Calculations with PBEsol, run in VASP, can tell us at which biaxial strain in the (100) plane the mean nearest-neighbour distance of BaSrTi2O6 (P4/mmm) comes to 2.128 Å, within a tolerance of 0.001 Å. It helps to keep in mind that the calculations cover just -0.75, 0, +0.75 and +1.5 %, and nothing beyond these settings.

A first calculation at 0 % yields 2.121 Å.

The value so far is too low. Since stretching a crystal usually moves its atoms apart, the next setting to try is +0.75 %, on the side this points to. It gives 2.128 Å.

This result is within the tolerance, which brings the search to an end.